At which biaxial strain in the (11-20) plane does the density of La2O3 (P-3m1) reach 6.894 g/cm³, within 0.020 g/cm³? This is answered with PBEsol calculations in VASP 6.6.1. Only the following settings can be run: -4.5, -3, -1.5 and 0 %.

A first calculation at 0 % gives 6.789 g/cm³.
Current value: too low. Because stretching a crystal usually lowers its density, the search moves toward -1.5 %. Result: 6.890 g/cm³.
With this, the target 6.894 g/cm³ is met within the tolerance. The search is complete.